### Finding the biaxial strain in the (010) plane at which Na2CdSnSe4 (C2/m) reaches the wanted volume per atom

My goal was a volume per atom of 23.595 Å³ for Na2CdSnSe4 (C2/m), within 0.040 Å³, by adjusting the biaxial strain in the (010) plane. I did the calculations in VASP 6.6.1 at the PBEsol level. Runs are possible only at -2.25, -1.5, -0.75 and 0 %.

I began with -1.5 %, which gave 23.325 Å³. The last result was too low, and since stretching a crystal usually gives it more volume, -0.75 % was the sensible next setting. That run gave 23.569 Å³. Close enough to the target, so I stopped here.